# Which of the crystals that contain aluminium has the wanted mean nearest-neighbour distance?

The aim is to find, among 8 crystals that contain aluminium, a crystal whose mean nearest-neighbour distance is 2.58 Å within 0.01 Å. We calculate one candidate after another, using HSE12s+SOC in the unnamed plane-wave code.

Each candidate comes with a known mean atomic mass, as listed below.

| candidate | mean atomic mass (u) |
|---|---|
| Zr3Al3NiCu2 (P-62m) | 60.0 |
| Zr3Al3Cu2Pt (P-62m) | 75.2 |
| Zr3Al3Cu2Rh (P-62m) | 65.0 |
| Ta2AlRu3 (P4/mmm) | 115.3 |
| Ti2AlRu3 (P4/mmm) | 71.0 |
| Zr3Al3Cu2Pd (P-62m) | 65.3 |
| AlRu3Mo2 (P4/mmm) | 87.0 |
| AlRu3W2 (P4/mmm) | 116.3 |

Among crystals that contain aluminium, a higher mean atomic mass has mostly gone together with a larger mean nearest-neighbour distance in earlier results. This helps us decide which candidate to try.

The first candidate is Zr3Al3NiCu2, and its mean nearest-neighbour distance comes out as 2.56 Å. Too low, so we move to a higher mean atomic mass and try Zr3Al3Cu2Pt (75.2 u). Its result is 2.61 Å. Drawing a straight line through the last two points, we expect the target at a mean atomic mass of roughly 66.1 u. Zr3Al3Cu2Pd, with 65.3 u, is nearest among those left. Its result is 2.61 Å. Too high, so we move to a lower mean atomic mass and try Zr3Al3Cu2Rh (65.0 u). Its result is 2.58 Å. With this result inside the tolerance, the search has found its crystal after four runs.